Which biaxial strain in the (0001) plane brings the birefringence of SiC (P3m1) to 0.066, within 0.004? Calculations with r2SCAN, done in the unnamed plane-wave code, settle this. Runs are possible only at -2.4, -1.2, 0, +1.2 and +2.4 %.

Run 1 is at +1.2 %. It gives 0.024. The result lies below the target. A second run at 0 % is needed to find the direction. It gives 0.045. A straight line through the last two runs reaches the target at about −1.2 %. The nearest available setting is −1.2 %. It gives 0.064. The target 0.066 is met within the tolerance. The search ends here.

The runs are collected in the table below. The order is that of execution.

```json
[
  {"strain (%)": 1.2, "birefringence, extraordinary less ordinary index": 0.024},
  {"strain (%)": 0, "birefringence, extraordinary less ordinary index": 0.045},
  {"strain (%)": -1.2, "birefringence, extraordinary less ordinary index": 0.064}
]
```